Our task is to locate the strain along [11-20] under uniaxial stress that brings the transverse strain of Cd2TeS (P3m1) to −0.394 %, within 0.040 %, by means of PBE+D3 calculations in CP2K. The search is restricted to the settings at which runs can be performed, namely -1, -0.5, +0.5 and +1 %.

At −1 %, the initial run gives 0.373 %. Because a crystal that is stretched in one direction usually shrinks across it, a result that is too high tells us on which side of the current setting to look. The next run uses +0.5 % and yields −0.188 %.

A linear estimate from the last two results places the target near +1.05 %. We therefore run at +1 %, the nearest setting available, and obtain −0.367 %. The result is within the tolerance, so the target of −0.394 % is met and no further runs are needed.

The following table gathers the runs just described, arranged in the order in which they were performed.

| strain (%) | transverse strain (%) |
|---|---|
| −1 | 0.373 |
| 0.5 | −0.188 |
| 1 | −0.367 |